## Finding the biaxial strain in the (0001) plane that gives AlN (wurtzite) a chosen band gap

The goal is a band gap of 4.286 eV for AlN (wurtzite), with a tolerance of 0.030 eV. We vary the biaxial strain in the (0001) plane and calculate each case with PBEsol in Quantum ESPRESSO. Runs can only be made at -2.25, -1.5, -0.75 and 0 %.

The first run, at 0 %, gives 4.076 eV. The opening run, at one extreme of the settings, fell short of the target. Because of this, only settings on one side are left. We try -1.5 % next and obtain 4.380 eV. From the last two points, a straight line predicts the target at roughly -1.04 %. At -0.75 %, the nearest available setting, we get 4.229 eV. The settings -1.5 % and -0.75 % are neighbours, and the target of 4.286 eV lies between their results. Neither result is within the tolerance, though. The closest is -0.75 %, with 4.229 eV. A straight line between the two results reaches the target at about -1.03 %.

Here are all the runs from this text, set out in order. The first row is the first run made.

| strain (%) | band gap (eV) |
|---|---|
| 0 | 4.076 |
| -1.5 | 4.380 |
| -0.75 | 4.229 |